### Finding the thickness of a film with (001) faces that gives Cu2Pt (I4/mmm) a chosen mean nearest-neighbour distance

The question is at which thickness of a film with (001) faces the mean nearest-neighbour distance of Cu2Pt (I4/mmm) reaches 2.567 Å. A tolerance of 0.002 Å is allowed. Calculations with PET-OMat-S in UPET 0.3.1 answer it. We can run the calculation at 4.9, 9.8, 14.7 and 19.6 Å, and at no other setting.

We start at 4.9 Å. The result is 2.608 Å. An extreme setting was tried first. The value there is too high. Only one direction is left open. Setting 9.8 Å is run next. It yields 2.574 Å. The step helped, but not enough. We continue to 19.6 Å. This gives 2.563 Å. Between 9.8 Å and 19.6 Å, the value passes the target. So we run at 14.7 Å. This gives 2.567 Å. This is within tolerance. The answer is 14.7 Å, where the value is 2.567 Å. The search used four runs.